Among 10 crystals that contain tin, we look for a band gap of 1.347 eV, within 0.100 eV. The band gap of each candidate is calculated in turn, with mBEEF in VASP.

To guide the search we use the mean atomic mass, already known for each candidate and listed below.

| candidate | mean atomic mass (u) |
|---|---|
| Li4SnO4 (Cmcm) | 23 |
| Sn2SeS3 (R-3m) | 69 |
| BaSnO3 (R-3) | 61 |
| NaGaSnS4 (I-4) | 49 |
| GeSn (Pmma) | 96 |
| SnSeS (P4/mbm) | 77 |
| Si7Sn (R3m) | 39 |
| Sn3Te2Se (I4/mmm) | 115 |
| ZrSn3O8 (I-42m) | 48 |
| GaAgSnS4 (I-4) | 61 |

Earlier results for crystals that contain tin suggest a trend: a higher mean atomic mass usually comes with a smaller band gap. The choice of candidates follows this trend.

1. For ZrSn3O8, our first candidate, the calculation gives 2.417 eV.
2. The result is above the target, so the next candidate should have a higher mean atomic mass. We take Sn2SeS3, whose mean atomic mass is 69 u, and get 1.344 eV.

That is within the tolerance, so this crystal is the one we wanted.